We searched for the pressure at which the density of AlGa2AsN4 (P-4m2) equals 5.310 g/cm³ to within 0.020 g/cm³. All runs used PBEsol as implemented in Quantum ESPRESSO. The accessible settings are restricted to 0, 3, 6, 9 and 12 GPa.

The starting point was 3 GPa, which gave 5.191 g/cm³.

So far the result is too low. It is known that pressure raises the density. The search therefore moves to 6 GPa. There the value is 5.277 g/cm³.

The last change moved toward the target but fell short. A run further on, at 12 GPa, gave 5.435 g/cm³.

Because the target lies between the results for 6 GPa and 12 GPa, we chose 9 GPa in between. This run gave 5.356 g/cm³.

The search ends without a suitable setting. The neighbouring settings 6 GPa and 9 GPa bracket the target of 5.310 g/cm³. Both results lie outside the tolerance. The nearer result is 5.277 g/cm³, obtained at 6 GPa. Linear interpolation places the target at about 7.3 GPa.

The table that follows reports each run in the order of calculation.

```
pressure (GPa)	density (g/cm³)
3	5.191
6	5.277
12	5.435
9	5.356
```